For GeO2 (rutile), the biaxial strain in the (100) plane is sought at which the band gap equals 1.37 eV to within 0.03 eV. Each run uses PBEsol in VASP. Calculations are available only at 0, +1.5, +3 and +4.5 %.

A first calculation at +3 % gives 1.17 eV.

This falls short of the target. A second run at +1.5 % is needed to find the direction, and it gives 1.35 eV. With this result inside the tolerance, the search is complete after two runs.